A search is made among 11 crystals of three elements for a minimum direct gap of 0.87 eV, within 0.08 eV. One candidate at a time is calculated, with GLLB-SC in GPAW. The geometries used here come from an earlier relaxation with PBEsol.

The candidates, with their known mean atomic mass:

| candidate | mean atomic mass (u) |
|---|---|
| ZnSO4 (F-43m) | 27 |
| AlIn2As3 (P3m1) | 80 |
| Si7SnC8 (Pm) | 26 |
| MgSiAs2 (I-42d) | 51 |
| Rb2AgSb (Cmcm) | 100 |
| B2CS (R3m) | 16 |
| NaCoO2 (R-3m) | 28 |
| CdZnS2 (R3m) | 60 |
| Li2ZrN2 (P-3m1) | 27 |
| MgSiAs2 (Pna2_1) | 51 |
| GaAlN2 (P4/mmm) | 31 |

Earlier results for crystals of three elements show that those with a higher mean atomic mass mostly have a smaller minimum direct gap. This was used to guide the choice.

CdZnS2 is calculated first. Its minimum direct gap comes out as 2.66 eV. Too high. Next comes AlIn2As3, whose mean atomic mass is higher (80 u). Result: 0.84 eV. The target of 0.87 eV is met by this crystal. The search is complete after two runs.